### Picking, from crystals of space group Im-3m, a crystal with a chosen maximum atomic spin moment

The task is to find, among 11 crystals of space group Im-3m, a crystal whose maximum atomic spin moment is 6.64 μB within 0.10 μB. Each candidate is computed in turn with PBE+U in VASP.

The volume per atom of each candidate is known from earlier calculations and is listed in the table below.

```
candidate    volume per atom (Å³)
Na4ZnFe3F12                 13.84
Ba4Mn3MoO12                 13.24
Eu3Ga2Fe6                   17.44
Li2Eu3Ni6                   16.68
Mn3AsF12                    16.15
K4MgMn3F12                  14.91
Rb4Mn3ZnF12                 15.68
Cs4Fe3NiF12                 16.04
Cr3AsF12                    15.30
Gd4Ga12Co                   19.02
Gd4Ni6IrSi6                 15.67
```

Since earlier results for crystals of space group Im-3m show that a larger volume per atom mostly comes with a larger maximum atomic spin moment, the volume per atom serves as a guide.

1. For Gd4Ga12Co, the first candidate, the result is 6.93 μB.
2. To bring the value down, Li2Eu3Ni6 is calculated (volume per atom 16.68 Å³, smaller): 6.80 μB.
3. Drawing a straight line through the last two points suggests a volume per atom of roughly 13.80 Å³. We take Na4ZnFe3F12, with 13.84 Å³, and obtain 3.79 μB.
4. Next, a linear estimate gives a volume per atom of about 16.53 Å³, and Mn3AsF12, with 16.15 Å³, is the closest candidate left. It gives 4.46 μB.

In this exercise the search finds no crystal. The results so far, read with the guiding rule, narrow the volume per atom of the wanted crystal to the range from 16.15 Å³ to 16.68 Å³. No untried candidate has a value in that range. The best result, 6.80 μB, belongs to Li2Eu3Ni6.